**Screening crystals that contain bromine for a wanted value of volume per atom**

I want to find, among 11 crystals that contain bromine, one with a volume per atom of 23.3 Å³ within 1.0 Å³. Each candidate is calculated separately with r2SCAN in GPAW.

Known in advance is the mean atomic mass of each candidate, as follows.

```
candidate          structure  mean atomic mass (u)
K2BrClO6                 R3m                  29.0
Cs2BrCl              Heusler                  95.3
KPbBr3      cubic perovskite                  97.2
Na2PdI2Br4            I4/mmm                  80.6
Sr2IBr3                P-6m2                  90.3
Li4Br3Cl               Pm-3m                  37.9
CsBr               rock salt                 106.4
Cs2PdBr6               Fm-3m                  94.6
Zn2BiBr                 R-3m                 104.9
NaAgBrCl                 R3m                  61.6
NbBrN                 Pmn2_1                  62.3
```

Among crystals that contain bromine, a higher mean atomic mass has mostly gone with a larger volume per atom in earlier results, and this guides my choice. I start with Na2PdI2Br4, whose volume per atom comes out as 32.6 Å³. The result is above the target. Next I try NaAgBrCl, whose mean atomic mass is lower (61.6 u), and obtain 23.5 Å³. With this I have found the crystal for the target of 23.3 Å³ after two runs.